This study addressed the biaxial strain in the (0001) plane required for a volume per atom of 9.71 Å³ in MgCO3 (R-3c), within 0.01 Å³. The volume per atom was calculated with PBE+D4 using CP2K 2026.2. Only the settings -1, -0.5, 0, +0.5 and +1 % were available for the calculations.

The search began at 0 %, which gave 9.65 Å³. The next step followed from the fact that stretching a crystal usually gives it more volume. Given that the value so far was too low, +1 % was evaluated and produced 9.77 Å³.

A linear estimate based on the last two runs gave about +0.50 %, and the next calculation was made at the nearest setting, +0.5 %. It gave 9.71 Å³. This met the target of 9.71 Å³ within the tolerance, completing the search after three runs.